## ScInO3 (R-3): setting the volume per atom by means of the biaxial strain in the (0001) plane

To determine the biaxial strain in the (0001) plane at which ScInO3 (R-3) attains a volume per atom of 13.49 Å³, within 0.02 Å³, a series of MACE-MPA-0 calculations was carried out in MACE. Calculations are available only at -1, -0.5, 0, +0.5 and +1 %, so the search is confined to these settings.

The search begins at -0.5 %, where the value is 13.44 Å³. It is known that stretching a crystal usually gives it more volume. As the result so far was too low, the search continued with 0 %, yielding 13.52 Å³. The neighbouring settings -0.5 % and 0 % enclose the target of 13.49 Å³, yet both results miss it by more than the tolerance. The best available choice is therefore 0 %, which gives 13.52 Å³. A straight line between the two results meets the target near -0.19 %.